Our question is simple to state: what biaxial strain in the (110) plane brings the mean nearest-neighbour distance of GaMo3 (Pm-3n) to 2.5329 Å, to within 0.0010 Å? Calculations with PBEsol in VASP 6.6.1 will tell us. Runs are available at -1.2, 0, +1.2 and +2.4 % and at no other settings.

To begin, we try 0 %. The result is 2.5298 Å.

The result is too low, and stretching a crystal usually moves its atoms apart. Following that, we choose +1.2 % for the next run and obtain 2.5335 Å.

This result is close enough to the target, so the search stops after two runs.